This part asks at which biaxial strain in the (001) plane the density of Ba2TiTaO6 (P4/mmm) comes to 7.427 g/cm³, with a tolerance of 0.010 g/cm³. To answer this, calculations were run with SevenNet-l3i5 in SevenNet. No settings other than -3, -2, -1 and 0 % can be used in the calculations.

The search starts at -3 %, where the result is 7.522 g/cm³. The current result is too high. From physics it is known that stretching a crystal usually lowers its density. Following this, the next run used -2 % and gave 7.427 g/cm³. This meets the target of 7.427 g/cm³ within the tolerance, and the search ends.